The aim is to find which of 8 crystals that contain indium has a bulk modulus of 68.75 GPa, to within 4.00 GPa. The bulk modulus is calculated with PET-OMat-S in UPET, one candidate at a time.

The table below gives the mean nearest-neighbour distance of each candidate, taken from earlier calculations.

\begin{tabular}{lrr}
\hline
candidate & structure & mean nearest-neighbour distance (Å) \\
\hline
In6AsP5 & Pmm2 & 2.5875 \\
AlGa2In2N5 & I-4m2 & 2.0043 \\
GaIn2SbAs2 & Imm2 & 2.5922 \\
In3Bi2P & P3m1 & 2.7701 \\
Al2InB3Sb3As3 & Cm & 2.3101 \\
Ga3In4As7 & R3m & 2.5658 \\
ZnIn2S4 & Aem2 & 2.4247 \\
AlIn3N4 & Pm & 2.0389 \\
\hline
\end{tabular}

Earlier results for crystals that contain indium show that those with a larger mean nearest-neighbour distance mostly have a lower bulk modulus. This trend, which holds for crystals that contain indium, guides the choice of candidates.

For In3Bi2P, the first candidate, the bulk modulus comes out at 33.83 GPa. The result is below the target, which points to a crystal with a smaller mean nearest-neighbour distance. Ga3In4As7, whose mean nearest-neighbour distance is 2.5658 Å, gives 51.37 GPa. A linear estimate based on the last two results puts the required mean nearest-neighbour distance at about 2.3634 Å. The nearest candidate left is Al2InB3Sb3As3, with 2.3101 Å, and the calculation gives 59.87 GPa. The last two results, taken on a straight line, point to a mean nearest-neighbour distance of about 2.0430 Å. Of those still untried, AlIn3N4 (2.0389 Å) lies closest, and it gives 133.05 GPa. The search ends here without a result. By the rule applied and the data gathered, the mean nearest-neighbour distance of the wanted crystal ought to lie between 2.0389 Å and 2.3101 Å. No remaining candidate has a value in this window. The closest approach was 59.87 GPa, for Al2InB3Sb3As3.